At what share of Te replaced by P does the lattice parameter b of AuTe2I (Pmma) reach 4.0690 Å, within 0.0100 Å? We answer this with optB88-vdW calculations in SIESTA 5.4.2. The settings open to us are limited to 0, 25, 50 and 75 %.

At 75 % the result is 3.8872 Å. Starting from an extreme setting gave a value below the target. That leaves only the settings on one side, and 50 % comes next, at 3.9721 Å. From the last two runs, a linear estimate gives roughly 21 %. The run at 25 %, the closest available, yields 4.0757 Å. That is within the tolerance of the target, so the search stops here.